The task is to find, among 8 crystals of space group P-62m, one whose band gap equals 1.5 eV within 0.1 eV. Calculations with MS2 in GPAW are done one candidate at a time. The geometries were not relaxed with the same method. They had been relaxed with r2SCAN in advance.

We already know the mean atomic mass of all candidates. It is listed below.

```
candidate  mean atomic mass (u)
K5AgSe3                   60.03
V10Si3Ge3                 50.72
TiWGe                    101.45
Hf2P                     129.32
V10Si3Pb3                 75.95
K5LiSe3                   48.82
K5NaSe3                   50.60
K5CuSe3                   55.11
```

Among crystals of space group P-62m, a higher mean atomic mass mostly goes with a smaller band gap. We use this to guide the search.

A first calculation, for K5CuSe3, gives a band gap of 0.8 eV.

Too low. We move to a lower mean atomic mass and select K5LiSe3, with 48.82 u. There the value is 1.8 eV.

On a linear estimate, the target corresponds to a mean atomic mass of about 50.71 u. The nearest remaining candidate is V10Si3Ge3, with a mean atomic mass of 50.72 u. It yields 0.0 eV.

This is too low. The next candidate should have a lower mean atomic mass. We take K5NaSe3, with a mean atomic mass of 50.60 u. It gives 1.6 eV.

The search is complete after four runs. This is the crystal sought.